**Matching a wanted maximum zone-centre phonon frequency without LO shift within crystals of space group Immm that contain nitrogen**

Task: among 11 crystals of space group Immm that contain nitrogen, find one whose maximum zone-centre phonon frequency without LO shift is 729.9 cm⁻¹, within 9.0 cm⁻¹. Candidates are computed one after another. We use SevenNet-0 in SevenNet 0.13.0. The table below lists the known mean atomic mass of each candidate.

```
candidate   mean atomic mass (u)
HfNb2N3                    67.72
Zr2Ti2CrN5                 40.02
Y3In2N5                    56.64
HfMo2N3                    68.74
Sc4GaN5                    31.96
ZrHf2Nb2N5                 70.41
Ti2NbCN2                   38.11
YSc2N3                     36.81
YSc2Al2N5                  30.28
Zr4NbN5                    52.78
Zr4TiN5                    48.28
```

The choice rests on earlier results for crystals of space group Immm that contain nitrogen. There, a higher mean atomic mass mostly comes with a lower maximum zone-centre phonon frequency without LO shift.

Ti2NbCN2 is calculated first. Its maximum zone-centre phonon frequency without LO shift is 550.6 cm⁻¹. This is too low. So a crystal with a lower mean atomic mass comes next. That is YSc2Al2N5, with a mean atomic mass of 30.28 u. It gives 729.2 cm⁻¹. This crystal fits. The search is complete after two runs.